Adjusting pressure to reach a target minimum optical phonon frequency in MoSi2 (I4/mmm)

At which pressure does the minimum optical phonon frequency of MoSi2 (I4/mmm) reach 265 cm⁻¹, within 1 cm⁻¹? Calculations with SevenNet-l3i5 in SevenNet answer the question. Calculations are available only at 0, 1.5, 3 and 6 GPa.

The calculation at 0 GPa, the first in the series, gives 261 cm⁻¹.

The search began at the end of the range of settings, where the result came out too low. This leaves settings on one side only. With 3 GPa the calculation gives 268 cm⁻¹.

The last two runs, joined by a straight line, point to about 1.7 GPa. The nearest setting on offer is 1.5 GPa. It gives 265 cm⁻¹.

The result is within the tolerance, and with that the search is complete after three runs.